A search for a target volume per atom of BeS (wurtzite) by adjusting the pressure

At which pressure does the volume per atom of BeS (wurtzite) come to 13.5 Å³, within 0.1 Å³? This is answered with calculations using PBEsol in VASP 6.6.1. The choice is limited to 0, 5, 10 and 20 GPa, because runs were possible only at these settings.

We start at 20 GPa, which gives 12.2 Å³.

Up to this point the value was too low. It is known that pressure lowers the volume per atom, so the search moved to 5 GPa and obtained 13.5 Å³. The result lies close enough to 13.5 Å³ to count as a match, and the search stopped here.